**Which biaxial strain in the (001) plane brings the density of GeSe (Pnma) to a set value?**

At which biaxial strain in the (001) plane does the density of GeSe (Pnma) reach 5.25 g/cm³, within 0.01 g/cm³? You answer this with rev-vdW-DF2 calculations in VASP. For this task, you pick your runs from -3, -1.5, 0, +1.5 and +3 % and from nothing else.

Run one uses 0 % and returns 5.34 g/cm³. So far the result is too high. We know that stretching a crystal usually lowers its density. This tells us which side to search, and the next run uses +3 %, which gives 5.23 g/cm³. Between 0 % and +3 % the value crosses the target, so +1.5 % comes next. It gives 5.29 g/cm³. No setting reaches the target of 5.25 g/cm³. The neighbouring settings +1.5 % and +3 % give results on either side of it, but neither lies within the tolerance. The closer one is +3 %, with 5.23 g/cm³. A straight line between the two results crosses the target at about +2.5 %.